Runs with SevenNet-l3i5 in SevenNet were made to find the biaxial strain in the (001) plane at which HfRh3 (Cu3Au type) had a minimum optical phonon frequency of 83.82 cm⁻¹, within 0.50 cm⁻¹. The set of settings at which runs could be made was restricted to -3.6, -2.4, -1.2 and 0 %.

A first calculation was made at 0 %. The result was 93.61 cm⁻¹.
A value that was too high came from the first run, which had used the setting at the end of the range. The search therefore continued with −2.4 % on the only side left, and this run gave 88.86 cm⁻¹.
The last step had gone the right way but not far enough, so the next run was made at −3.6 %, further on. It gave 83.70 cm⁻¹.
This met the tolerance, and no further runs were needed. In total, three runs were made.

The complete set of runs, in the order they were submitted, is given in the table that follows.

```
strain (%)	min. optical phonon at Γ (cm⁻¹)
0	93.61
-2.4	88.86
-3.6	83.70
```